### Searching among crystals of two elements for a crystal with a chosen effective hole mass

The search covers 13 crystals of two elements and looks for an effective hole mass of 0.284 mₑ, allowing 0.020 mₑ. Candidates are calculated singly with PBE, using the unnamed plane-wave code. Each candidate's minimum direct gap has been calculated before, and the table below summarizes these results.

| candidate | minimum direct gap (eV) |
|---|---|
| InP (wurtzite) | 0.50 |
| CdTe (wurtzite) | 0.62 |
| SiGe (R3m) | 0.67 |
| SrF2 (Pnma) | 7.00 |
| Si9Ge (R3m) | 1.33 |
| Li2Te (antifluorite) | 3.15 |
| RuAs2 (Pnnm) | 0.78 |
| SnC7 (P-43m) | 1.44 |
| GeC (R-3m) | 1.58 |
| GaN (rock salt) | 2.38 |
| BN (wurtzite) | 8.24 |
| GaN (wurtzite) | 1.71 |
| GaP (zinc blende) | 1.58 |

The choice is guided by earlier results for crystals of two elements, where the effective hole mass is mostly larger when the minimum direct gap is larger.

The first calculation, for GaN (wurtzite), yields 0.381 mₑ.

Since the result lies above the target, a crystal with a smaller minimum direct gap is taken next: Si9Ge, at 1.33 eV, which gives 0.207 mₑ.

With the last result too low, GeC is chosen next for its larger minimum direct gap of 1.58 eV. Its calculation gives 0.289 mₑ.

The result matches the target of 0.284 mₑ within the tolerance, so the search stops with this crystal.